# Required strain along a shortest lattice vector under uniaxial stress for a given ionisation energy of As2Se3 (single layer)

I want to know at what strain along a shortest lattice vector under uniaxial stress the ionisation energy of As2Se3 (single layer) comes to 5.190 eV, within 0.010 eV, and I determine this from WC calculations run in PySCF 2.15.1. Before these calculations, all structures had been relaxed with LDA. The settings open to me are -2.4, -1.2, 0, +1.2 and +2.4 %. Nothing in between can be run.

A first calculation at -2.4 % yields 4.978 eV. I began at one end of the available settings. The value was too low, so the only settings left to try were on one side, and I continued with 0 %. It gave 5.135 eV. From the last two runs, a linear estimate points to about +0.8 %, so I chose +1.2 % as the nearest available setting. It gives 5.195 eV. This value is acceptable, and I stopped the search.